Crystals of space group Fm-3m: screening by longitudinal speed of sound

Among 12 crystals of space group Fm-3m, one is sought whose longitudinal speed of sound equals 6.6 km/s to within 0.1 km/s. Candidates are calculated in turn with SevenNet-l3i5, using SevenNet 0.13.0. The mean nearest-neighbour distance of each candidate, known from earlier calculations, is listed in the table below.

```
candidate	mean nearest-neighbour distance (Å)
Sc6In2O	2.436
Ba2ScZrO6	2.292
HgGeH6	1.692
Ba2ZrNbO6	2.255
Ba2TiPbO6	2.205
MnFeCo6	2.495
Ba2ScHfO6	2.270
Ba2ScTiO6	2.192
Cs2ReCl6	2.691
NbMo3	2.779
Ta3Nb	2.877
Sr2TiPbO6	2.169
```

Within crystals of space group Fm-3m, earlier calculations show that a lower longitudinal speed of sound mostly accompanies a larger mean nearest-neighbour distance. Candidates are chosen with this in mind. The search begins with MnFeCo6. Its longitudinal speed of sound is calculated to be 5.2 km/s. Since the value is too low, Ba2ScTiO6 is calculated next, its mean nearest-neighbour distance (2.192 Å) being smaller. The result is 6.6 km/s. This crystal therefore meets the requirement, and the search ends.